The aim is to find which of 15 crystals of space group F-43m has an elastic constant C11 of 80.4 GPa, within 10.0 GPa, calculating one candidate at a time with MACE-MPA-0 in MACE 0.3.16.

From earlier calculations, volume per atom is already known for each candidate:

\begin{tabular}{lr}
\hline
candidate & volume per atom (Å³) \\
\hline
TiTaCuRu & 15.16 \\
CaNdMg4 & 27.95 \\
V4InAuSe8 & 22.65 \\
SiSn6O8 & 19.01 \\
MgTi4MnO8 & 11.38 \\
LiAlPtSn & 16.60 \\
BaSrZrGeO6 & 13.31 \\
MnAlCoSi & 11.18 \\
AlNiCu2 & 12.04 \\
MgAl4HgO8 & 10.57 \\
MnGaAgPt & 15.65 \\
MnCoRuSi & 12.20 \\
AlAgRhRu & 14.90 \\
LiAgPtSn & 17.20 \\
KSrTaNbO6 & 13.37 \\
\hline
\end{tabular}

Guiding the choice is a rule from earlier results for crystals of space group F-43m: as volume per atom rises, elastic constant C11 mostly falls.

A first calculation on BaSrZrGeO6 yields 271.1 GPa. Since the result is too high, V4InAuSe8 is chosen next for its larger volume per atom of 22.65 Å³, and it gives 76.9 GPa. At 76.9 GPa, V4InAuSe8 lies within the tolerance, so the search ends after two runs.